The task is to find, among 12 crystals with the cubic perovskite structure that contain oxygen, a crystal with a mean nearest-neighbour distance of 2.1459 Å, to within 0.0060 Å. Each candidate is calculated separately with SCAN in VASP. The mean atomic mass of every candidate is known beforehand and is shown below.

```
candidate  mean atomic mass (u)
MgTaO3                       51
BaZrO3                       55
PbZrO3                       69
SrTiO3                       37
NbPbO3                       70
TaZnO3                       59
TiGeO3                       34
KNbO3                        36
LaTiO3                       47
LaFeO3                       49
ZrSnO3                       52
BaSnO3                       61
```

For crystals with the cubic perovskite structure that contain oxygen, earlier results suggest a pattern. Where the mean atomic mass is higher, the mean nearest-neighbour distance is mostly larger as well. We let this guide the search.

1. The search opens with LaTiO3, whose mean nearest-neighbour distance turns out to be 2.1300 Å.
2. Too low. To bring the value up, we move to a higher mean atomic mass. The next candidate is LaFeO3 with 49 u, and it gives 2.1031 Å.
3. The result for LaFeO3 moved away from the target, against the rule of thumb. So the mean atomic mass is not all that matters. The search goes on. We are below the target, so the next crystal should have a higher mean atomic mass. BaZrO3 fits, with 55 u, and gives 2.2781 Å.
4. Drawing a straight line through the last two results, we expect the target near a mean atomic mass of 50 u. The closest remaining candidate is MgTaO3 at 51 u, and it gives 2.1444 Å.

We are now within the tolerance, so this is the crystal the search was meant to find.